Finding the pressure that gives Ti (P6/mmm) the wanted c-axis thermal expansion coefficient at 300 K

For Ti (P6/mmm) I looked for the pressure that gives a c-axis thermal expansion coefficient at 300 K of 2.8 ×10⁻⁶/K, accepting a deviation of up to 0.1 ×10⁻⁶/K. The calculations were done with PBEsol in VASP 6.6.1. My runs are limited to 0, 3, 6 and 12 GPa.

At 12 GPa the result is 1.7 ×10⁻⁶/K.

I began at one end of the available settings. The value was too low, so the only settings left to try were on one side, and I continued with 6 GPa. It gave 2.8 ×10⁻⁶/K.

The result is within tolerance of the target, so no further runs are needed. Total: two runs.